**Finding the pressure at which KCdI3 (cubic perovskite) reaches a chosen maximum zone-centre phonon frequency without LO shift**

This part asks at which pressure the maximum zone-centre phonon frequency without LO shift of KCdI3 (cubic perovskite) comes to 212.19 cm⁻¹, with a tolerance of 4.00 cm⁻¹. To answer this, calculations were run with PBEsol in SIESTA 5.4.2. Only a fixed set of settings is available for the runs, namely 0, 2, 4, 6 and 8 GPa.

Starting at 0 GPa, the calculated value is 123.51 cm⁻¹. Since the first result was too low and it came from the setting at the very end of the range, the search had to move in the only direction left. This led to 2 GPa, which gave 152.80 cm⁻¹. Following a straight line through the last two points, the target should be reached at about 6.1 GPa. At 6 GPa, the closest setting available, the result is 196.31 cm⁻¹. From the last two runs, a straight line would reach the target near 7.5 GPa. Since the nearest available setting is 8 GPa, the next run uses it and gives 211.43 cm⁻¹. Since this lies within the tolerance, no further runs are needed.